Among 9 crystals of two elements, we look for one whose effective hole mass comes to 0.27 mₑ, allowing 0.04 mₑ either way. We calculate the effective hole mass with LDA in GPAW 26.7.0, one crystal at a time. These calculations did not relax the structures themselves. The structures had already been relaxed with PBEsol.

The table below lists the minimum direct gap of each candidate, known from earlier calculations.

```
candidate           minimum direct gap (eV)
NaS (P-62m)                             1.6
ZnS (P6_3mc)                            2.0
SiO2 (Fddd)                             5.5
CdS (wurtzite)                          0.9
BP (wurtzite)                           2.8
CdS (P6_3mc)                            0.9
BeSe (zinc blende)                      4.2
Si3N4 (P6_3/m)                          4.4
LiCl (rock salt)                        6.2
```

When we choose among the candidates, a pattern from earlier results helps. In crystals of two elements, those with a larger minimum direct gap mostly also have a larger effective hole mass. First we take Si3N4, for which the effective hole mass is 1.01 mₑ. The result is above the target. Moving to a smaller minimum direct gap leads to ZnS, whose minimum direct gap is 2.0 eV. The calculation gives 0.38 mₑ. A straight line through the last two results puts the target at a minimum direct gap of about 1.6 eV. Of the candidates left, NaS comes nearest, with 1.6 eV, and it gives 0.97 mₑ. The result for NaS does not follow the rule of thumb and moves away from the target. So we should not rely on the minimum direct gap alone. The search continues. Since the value exceeds the target, the next candidate should have a smaller minimum direct gap. The calculation for CdS (wurtzite), whose minimum direct gap is 0.9 eV, gives 0.29 mₑ. That is within the tolerance, which means we have found the crystal we wanted.